### Finding a crystal with a set elastic constant C11 among crystals that contain oxygen

Of 9 crystals that contain oxygen, we looked for one with an elastic constant C11 of 109 GPa to within 6 GPa, calculating the elastic constant C11 with SG4 in VASP 6.6.1 for one candidate at a time. Values of volume per atom for all candidates were already available from earlier calculations:

\begin{tabular}{lrr}
\hline
candidate & structure & volume per atom (Å³) \\
\hline
AlO & I4/mmm & 12.8 \\
InO & I4/mmm & 18.2 \\
BaGeO3 & cubic perovskite & 11.9 \\
CaGeO3 & cubic perovskite & 10.5 \\
TeO3 & R-3c & 11.7 \\
SrGeO3 & cubic perovskite & 11.0 \\
MgGa2O4 & spinel & 10.4 \\
Ca2MgO3 & P-3m1 & 12.2 \\
MgAl2O4 & spinel & 9.5 \\
\hline
\end{tabular}

The choice was guided by earlier results for crystals that contain oxygen: a larger volume per atom mostly went with a lower elastic constant C11. The search began with AlO, at 171 GPa. This was too high, so the next candidate had a larger volume per atom: InO, at 18.2 Å³. It gave 108 GPa. With this result the crystal was identified, and the search was complete.